We search 9 indium-doped crystals that contain nitrogen for one with a change in volume per atom of 5.0 %, within 0.1 %, and calculate the change in volume per atom with PBE in Quantum ESPRESSO for one candidate at a time. The following table collects the distance to the site's neighbours of the candidates from earlier calculations.

| candidate | crystal structure | defect | mean distance to neighbours (Å) |
|---|---|---|---|
| MgZrN2 | R-3m | In-doped, cell of 28 atoms | 2.3230 |
| Sc2GaN3 | P-3m1 | In-doped, cell of 24 atoms | 2.2947 |
| MgSiN2 | R-3m | In-doped, cell of 28 atoms | 2.2951 |
| Si5GeN8 | Pm | In-doped, cell of 28 atoms | 2.0327 |
| Si2GeN4 | P1 | In-doped, cell of 28 atoms | 2.0521 |
| HfGeSn2N4 | Cm | In-doped, cell of 32 atoms | 2.1523 |
| Si3N4 | P6_3/m | In-doped, cell of 28 atoms | 2.0318 |
| WN | P6_3/mmc | In-doped, cell of 32 atoms | 2.4008 |
| Sc3TiN4 | Pm-3m | In-doped, cell of 32 atoms | 2.3415 |

The choice follows a trend from earlier results for indium-doped crystals that contain nitrogen: where the distance to the site's neighbours is larger, the change in volume per atom is mostly smaller.

The search begins with In-doped Si2GeN4. Its change in volume per atom is 3.1 %. The result is too low, so we move to a crystal with a smaller distance to the site's neighbours: In-doped Si3N4, with 2.0318 Å. It gives 5.0 %. This crystal is the one the search looks for, so it ends here.